## Finding the biaxial strain in the (100) plane that gives Si3Ge3N8 (Pm) a chosen in-plane stress

Using MACE-MPA-0 in MACE, we look for the biaxial strain in the (100) plane that brings the in-plane stress of Si3Ge3N8 (Pm) to -4.78 GPa, within 0.90 GPa. The runs are restricted to -2.4, -1.2, +1.2 and +2.4 %. No other settings can be used.

A first calculation at +2.4 % yields 7.95 GPa.

The current value is too high. It is known that more stretching needs more tensile stress, so -1.2 % is the sensible next step. The run at -1.2 % gives -4.69 GPa.

That is close enough to the target of -4.78 GPa, and the search stops after two runs.